## Crystals that contain scandium: identification of a crystal with a specified volume per atom

Calculations with SevenNet-0 in SevenNet 0.13.0 were performed for one candidate at a time, to identify which of 12 crystals that contain scandium has a volume per atom of 19.49 Å³ within 0.30 Å³. The candidates and their known values of mean atomic mass are given in the table below.

```json
[
  {"candidate": "Sc2GaIn3N6", "structure": "P4mm", "mean atomic mass (u)": 49.0},
  {"candidate": "ScInN2", "structure": "C2", "mean atomic mass (u)": 46.9},
  {"candidate": "Mg2ScTaO6", "structure": "Pmm2", "mean atomic mass (u)": 37.1},
  {"candidate": "YScSi2O7", "structure": "C2/m", "mean atomic mass (u)": 27.5},
  {"candidate": "ScGe2BiO6", "structure": "Amm2", "mean atomic mass (u)": 49.5},
  {"candidate": "ScGaN2", "structure": "C2/m", "mean atomic mass (u)": 35.7},
  {"candidate": "Sc2TaNbO8", "structure": "C2", "mean atomic mass (u)": 41.0},
  {"candidate": "ScGa2InN4", "structure": "Pmmm", "mean atomic mass (u)": 44.4},
  {"candidate": "Sc3Cd2AgSn3", "structure": "Amm2", "mean atomic mass (u)": 91.5},
  {"candidate": "Sc2Sn2O7", "structure": "C2/m", "mean atomic mass (u)": 39.9},
  {"candidate": "ScAlCdAg", "structure": "F-43m", "mean atomic mass (u)": 73.1},
  {"candidate": "LaScAl2O6", "structure": "P-3m1", "mean atomic mass (u)": 33.4}
]
```

Within crystals that contain scandium, earlier results link a higher mean atomic mass to a larger volume per atom in most cases. The candidates were chosen on this basis. Starting with YScSi2O7, the volume per atom comes out as 12.55 Å³. This is below the target, so a crystal with a higher mean atomic mass was chosen next: ScAlCdAg, whose mean atomic mass is 73.1 u. It gives 19.28 Å³. This crystal meets the criterion, and the search stops here.